A wanted density for Cs2IF (R-3m), reached by changing the pressure

The density of Cs2IF (R-3m) should reach 4.8 g/cm³ within 0.1 g/cm³. The pressure is varied to find the point. Method: PBE, program: Quantum ESPRESSO. The available settings are 0, 1.5, 3, 4.5 and 6 GPa. No others can be run.

At 0 GPa, the first calculation gives 4.1 g/cm³.

Current value: too low. Since pressure raises the density, the search moves toward 3 GPa. The run at 3 GPa gives 4.8 g/cm³. This lies within the tolerance. The search ends.